The aim is the biaxial strain in the (001) plane at which the density of Mg2TiO4 (P4_122) comes to 3.64 g/cm³, within 0.01 g/cm³. The runs use AM05 in VASP 6.6.1. The accessible settings are limited to -4.5, -3, -1.5 and 0 %.

The search starts at 0 %, which gives 3.54 g/cm³. The current value is too low, and stretching a crystal usually lowers its density. This points to -1.5 % as the next setting. It gives 3.59 g/cm³. A straight line through the last two runs reaches the target at about -3.0 %. The nearest available setting, -3 %, gives 3.64 g/cm³. The result lies close enough to 3.64 g/cm³, within the tolerance, and the search is complete.